Target: a density of 7.45 g/cm³ ± 0.04 g/cm³ for Ta2O5 (Cmmm). The setting varied is biaxial strain in the (001) plane, and each run is a PBE calculation in CP2K 2026.2. The available settings are limited to -3, -1.5, 0, +1.5 and +3 %.

Run 1 is at 0 % and gives 7.58 g/cm³. The current value is too high, and stretching a crystal usually lowers its density. The search therefore continued with +3 %, which produced 7.17 g/cm³.

On a straight-line estimate the target falls at about +1.0 %, so the next run is at the nearest setting, +1.5 %. It gives 7.37 g/cm³. Neither 0 % nor +1.5 % gives a result within the tolerance, although 7.45 g/cm³ lies between them. Of the two, +1.5 % is nearer, with 7.37 g/cm³. A linear estimate between the two results puts the target at about +0.9 %.